# Finding the biaxial strain in the (0001) plane that gives ScAgO2 (P6_3/mmc) a chosen lattice thermal conductivity at 300 K

At which biaxial strain in the (0001) plane does ScAgO2 (P6_3/mmc) reach a lattice thermal conductivity at 300 K of 21.9 W/(m K), within 0.2 W/(m K)? We answer this with PBEsol calculations in Quantum ESPRESSO. Any run has to use one of -1, -0.5, 0, +0.5 and +1 %.

First, at +1 %: 18.4 W/(m K). Because the first run already sat at one end of the range and came out too low, the search can only move to one side. With 0 %, the result is 20.7 W/(m K). Drawing a straight line through the last two points puts the target near -0.52 %. We run the closest available setting, -0.5 %, and get 21.8 W/(m K). Since this falls within the tolerance, no further run is needed.